To find the biaxial strain in the (0001) plane at which the density of TmAgGe (P-62m) comes to 10.25 g/cm³, give or take 0.03 g/cm³, I did a series of LDA runs in VASP. Runs are possible at -4.5, -3, -1.5 and 0 % and at no other settings.

Starting at -3 %, I get 10.41 g/cm³.

The result so far is too high. Since stretching a crystal usually lowers its density, I moved to -1.5 %, which gives 10.24 g/cm³.

This lies within the tolerance, which ends the search after two runs.